# Finding the biaxial strain in the (001) plane that gives ZrHf5N6 (P2/m) a chosen mean nearest-neighbour distance

For ZrHf5N6 (P2/m), the biaxial strain in the (001) plane is to be found at which the mean nearest-neighbour distance comes to 2.252 Å ± 0.001 Å. Each setting is calculated with r2SCAN in VASP. We can perform runs at -1, 0, +1 and +2 %, but at no other settings.

We begin at 0 %, which yields 2.244 Å. The value so far is too low. Since stretching a crystal usually moves its atoms apart, the next run moves to +1 %, which gives 2.252 Å. The result lies close enough to the target of 2.252 Å, and the search stops after two runs.